The aim was to identify the strain along [11-20] under uniaxial stress at which GaAlSb2 (P3m1) has a transverse strain of 0.350 %, within 0.030 %. To this end, PET-MAD-S 1.6 calculations were carried out with UPET 0.3.1. The search is limited to the values -1.5, -0.75, +0.75 and +1.5 %, at which calculations can be performed.

A value of -0.345 % resulted from the initial run at +1.5 %. The value obtained so far was too low. Since a crystal that is stretched in one direction usually shrinks across it, the search moved to -0.75 %, which gave 0.177 %. A linear estimate from the previous two runs suggests -1.50 %. Accordingly, -1.5 % was chosen as the nearest available setting, yielding 0.354 %. With this value, the target is reproduced within the tolerance, and the search was terminated.